Using SevenNet-0 in SevenNet 0.13.0, the Young's modulus was computed candidate by candidate to find, among 10 crystals of three elements, one at 145 GPa within 5 GPa.

The following table lists the candidates together with their volume per atom, taken from earlier calculations.

| candidate | volume per atom (Å³) |
|---|---|
| CuAu5Sn6 (P-3m1) | 23.1 |
| LaGaIn (P-6m2) | 26.9 |
| MnFePt6 (P4/mmm) | 15.0 |
| Rb2Cu3S4 (Fmmm) | 24.0 |
| KPdF3 (cubic perovskite) | 16.0 |
| Ba3In2Sb4 (C2/m) | 37.1 |
| Al2NiRh (P4/mmm) | 13.0 |
| Zr2GaC (P6_3/mmc) | 17.4 |
| CaNbO3 (cubic perovskite) | 13.3 |
| LiCdF3 (cubic perovskite) | 17.2 |

Candidates were chosen according to earlier findings for crystals of three elements, in which a larger volume per atom mostly accompanied a lower Young's modulus. For KPdF3, calculated first, the Young's modulus came out as 47 GPa. As the result was too low, CaNbO3 followed, with a smaller volume per atom of 13.3 Å³. It gave 153 GPa. As the result was too high, MnFePt6 followed, with a larger volume per atom of 15.0 Å³. It gave 126 GPa. The search terminated after three runs without identifying the wanted crystal. Its volume per atom was constrained by the results and the guiding rule to lie between 13.3 Å³ and 15.0 Å³, yet the untried candidates all lay outside this range. The result closest to it was 153 GPa, obtained for CaNbO3.